Question: which of 13 crystals that contain gallium reaches a band gap of 4.265 eV, within 0.200 eV? I compute candidates one by one using TPSS in VASP 6.6.1. All calculations start from structures relaxed with PBEsol.

The mean atomic mass is already known for each candidate, as listed below.

```
candidate   structure  mean atomic mass (u)
GaInSbAs         Pmm2                 95.31
GaIn2Sb2As       C2/m                102.97
GaAlAs2           R3m                 61.64
Al2GaIn2P5         Cm                 50.82
Cs3GaCl6        Fm-3m                 68.12
GaPt2Sb        Pmn2_1                145.41
Ga2Si2O7         C2/c                 27.96
Al5GaP6          P3m1                 32.54
AlGa2In2P5        R3m                 55.09
AlGa3In2N6       P31m                 45.82
GaInP2            R3m                 61.62
Al3Ga2P5         Imm2                 37.53
Sc6GaBiC2      P4/mmm                 57.25
```

Guide for the choice: in earlier results for crystals that contain gallium, crystals with a higher mean atomic mass have mostly had a smaller band gap.

My first run is for GaInSbAs. The band gap is 0.000 eV.

Too low. I pick Ga2Si2O7, with a lower mean atomic mass of 27.96 u, and get 4.156 eV.

This crystal fits the requirement. Search complete.